For Ba2MnFeO6 (P4/mmm), the strain along [100] under uniaxial stress is varied until the mean nearest-neighbour distance reaches 2.099 Å within 0.001 Å, with each run calculated by PBEsol in Quantum ESPRESSO 7.5. The choice is limited to -2.4, -1.6, -0.8 and 0 %, because runs were possible only at these settings.

Starting at 0 % gives a value of 2.109 Å. Up to this point the value was too high. It is known that stretching a crystal usually moves its atoms apart, so the search moved to -0.8 % and obtained 2.104 Å. A straight line through the last two runs reaches the target at about -1.60 %. The nearest available setting is -1.6 %, which gives 2.099 Å. This meets the target within the tolerance, which ended the search.

The following table gives every run from this section in the order of calculation.

| strain (%) | mean nearest-neighbour distance (Å) |
|---|---|
| 0 | 2.109 |
| -0.8 | 2.104 |
| -1.6 | 2.099 |